This section searches 9 crystals that contain boron for one with a volume per atom of 16.76 Å³ within 0.40 Å³. Each candidate's volume per atom is calculated in turn with PBE, using VASP 6.6.1.

For each candidate, the mean atomic mass is available in advance, as follows.

| candidate | mean atomic mass (u) |
|---|---|
| Zr2BN3 (P-3m1) | 39.2 |
| B2As (C2/m) | 32.2 |
| Nd2GeB (P-3m1) | 93.0 |
| TbHgB4 (Pmmm) | 67.1 |
| ReB6 (R-3m) | 35.9 |
| GaB3Sb4 (I-42m) | 73.6 |
| Al3WB2 (P6/mmm) | 47.7 |
| BTe (CsCl type) | 69.2 |
| BP2 (P2/m) | 24.3 |

Among crystals that contain boron, a higher mean atomic mass has mostly gone with a larger volume per atom in earlier results. This trend is used to choose which candidate to try. Al3WB2 is taken first, and its volume per atom is 11.76 Å³. With the value below the target, a candidate with a higher mean atomic mass is needed, and BTe (69.2 u) gives 16.85 Å³. The result is within tolerance of the target, which identifies this as the crystal sought.